We want the pressure at which the mean nearest-neighbour distance of RbF (rock salt) comes to 2.7757 Å, give or take 0.0040 Å. Calculations with PBEsol in Quantum ESPRESSO should tell us. Keep in mind that the calculations can only be done at 0, 1, 2 and 3 GPa.

The first run, at 0 GPa, gives 2.8047 Å. So far the result is too high. We know that pressure usually brings the atoms closer together, so that points to 2 GPa as the next setting. It gives 2.7482 Å. A linear estimate from the last two points puts the target near 1.0 GPa, so we run the closest setting, 1 GPa, and get 2.7733 Å. The search ends here, since this is within the tolerance. Total: three runs.

The table below lists every run from this memo in the order it was carried out.

| pressure (GPa) | mean nearest-neighbour distance (Å) |
|---|---|
| 0 | 2.8047 |
| 2 | 2.7482 |
| 1 | 2.7733 |